This entry tracks a search for the share of Ga replaced by La that brings the lattice parameter a of GaAgO2 (R-3m) to 2.962 Å, within 0.040 Å, using PBEsol calculations in the unnamed plane-wave code. Bear in mind that we can only look at 0, 33.3, 66.7 and 100 %, since those are the settings for which runs can be done here.

The first run, at 66.7 %, gives 3.515 Å. The result lies above the target. To learn which way to move, a second run was made at 100 %, and it gives 3.799 Å. From the last two runs, a linear estimate places the target at about 2 %. At 0 %, the closest available setting, the result is 2.985 Å. That is close enough to the target of 2.962 Å, and the search ends.